# Adjusting the uniaxial strain along x to set the pressure of Ti (hcp)

This section describes a search: at which uniaxial strain along x does the pressure of Ti (hcp) come to -3.3 GPa, within 0.1 GPa? The calculations were done with r2SCAN, using the unnamed plane-wave code. The choice is limited to +0.5, +1, +1.5, +2, +2.5 and +3 %. Runs at other settings are not possible.

At +2 %, the first calculation gives -2.2 GPa.

The result so far is too high, and stretching a crystal lowers the pressure in it. On that basis the search continues with +2.5 %, which returns -2.8 GPa.

Following a straight line through the last two runs leads to roughly +2.92 %. The closest available setting, +3 %, yields -3.3 GPa.

Since this is within the tolerance, we stop here.

The following table gathers the runs described so far, in the sequence in which they were made.

| strain (%) | pressure (GPa) |
|---|---|
| 2 | -2.2 |
| 2.5 | -2.8 |
| 3 | -3.3 |